Calculations with r2SCAN in VASP are used to search 13 films with (11-20) faces for one with an electron affinity of 4.351 eV, within 0.070 eV. Only one candidate is calculated at a time. The band gap of each candidate is known from earlier calculations and is listed in the table below.

| candidate | crystal structure | film | band gap (eV) |
|---|---|---|---|
| Al2In3As3P2(11-20) | R3m | 8.3 Å | 1.628 |
| ZnCdO2(11-20) | P3m1 | 6.8 Å | 1.210 |
| GaAgO2(11-20) | R-3m | 4.5 Å | 1.223 |
| In2AsP(11-20) | R3m | 6.3 Å | 0.827 |
| SnPbSe2(11-20) | R-3m | 4.3 Å | 1.507 |
| CdSnO3(11-20) | R-3 | 5.5 Å | 1.813 |
| AlGa4P5(11-20) | R3m | 3.8 Å | 2.256 |
| SrAgAs(11-20) | P6_3/mmc | 8.9 Å | 0.470 |
| MgTe(11-20) | wurtzite | 9.1 Å | 3.347 |
| Ga2AsN(11-20) | P3m1 | 3.6 Å | 2.415 |
| CdS(11-20) | wurtzite | 10.3 Å | 2.175 |
| Ca2TeSe(11-20) | R3m | 4.7 Å | 2.981 |
| AlTlAsP(11-20) | P3m1 | 12.3 Å | 0.748 |

Among films with (11-20) faces, a larger band gap has mostly been found to go with a smaller electron affinity. The choice of candidates is guided accordingly.

Al2In3As3P2(11-20) is calculated first. The result is 3.886 eV.

The value lies below the target. A candidate with a smaller band gap is therefore needed, and GaAgO2(11-20), with 1.223 eV, is calculated, giving 4.209 eV.

If the last two results are joined by a straight line, the target corresponds to a band gap of roughly 1.045 eV. Among those not yet calculated, ZnCdO2(11-20) (1.210 eV) is nearest, and the result is 4.688 eV.

On the basis of the results obtained and the rule used to guide the search, the required crystal is expected to have a band gap between 1.210 eV and 1.223 eV. None of the candidates not yet calculated falls within this interval. The closest value found is that of GaAgO2(11-20), 4.209 eV, and the search is therefore ended after three runs.